Target: a minimum direct gap of 4.664 eV for Mg2ZnC3N6 (C2/m), within 0.008 eV. Calculations with HSE06 in the unnamed plane-wave code search over pressure. The search is limited to runs at 0, 4, 8 and 16 GPa.

Run one: 0 GPa, with 4.645 eV. The first run used the extreme setting and gave a value that is too low, so only settings on one side remain. The next is 8 GPa, which gives 4.723 eV. One side of the target is at 0 GPa, the other at 8 GPa. The run at 4 GPa, between them, gives 4.665 eV. That meets the target of 4.664 eV within tolerance. The search stops here, after three runs.